This search aimed to find the biaxial strain in the (0001) plane that brings the volume per atom of PdTe2 (CdI2 type) to 24.18 Å³, within 0.03 Å³. All runs used PBEsol in VASP. The possible settings were -0.8, 0, +0.8 and +1.6 %, and runs were restricted to these.

A first run was made at 0 % and gave 23.86 Å³. Because stretching a crystal usually gives it more volume and the last result was too low, the next setting followed directly: +1.6 %. Its run gave 24.19 Å³. This was within the tolerance, so the search ended after two runs.